The question is which biaxial strain in the (001) plane brings the volume per atom of Hf4N3 (I4/mmm) to 13.265 Å³, within 0.020 Å³. Calculations with SevenNet-l3i5 in SevenNet answer it. The available settings are -1, -0.5, 0, +0.5 and +1 %. No others can be run.

The search starts at +1 %. The result is 13.503 Å³.
So far the result is too high. Since stretching a crystal usually gives it more volume, the next setting is +0.5 %. It gave 13.425 Å³.
A straight line through the last two runs reaches the target near -0.53 %. The nearest available setting is -0.5 %. It gives 13.268 Å³.
This is close enough to 13.265 Å³. The search is complete.

The runs are collected below. They are listed in the order they were carried out.

| strain (%) | volume per atom (Å³) |
|---|---|
| 1 | 13.503 |
| 0.5 | 13.425 |
| -0.5 | 13.268 |